The aim of this part of the work was to locate the strain along [001] under uniaxial stress for which the transverse strain of GaInCu2O4 (C2/m) equals −0.237 % within a tolerance of 0.050 %. The calculations were carried out with PBEsol in VASP. Since runs are possible only at -2, -1, +1 and +2 %, the answer is restricted to these values.

We began at +2 %, where the calculation yields −0.489 %. It is known that a crystal that is stretched in one direction usually shrinks across it. As the current result was too low, this pointed to +1 % as the next setting, and the run there gave −0.251 %. This value lies within the tolerance, so the search was complete after two runs.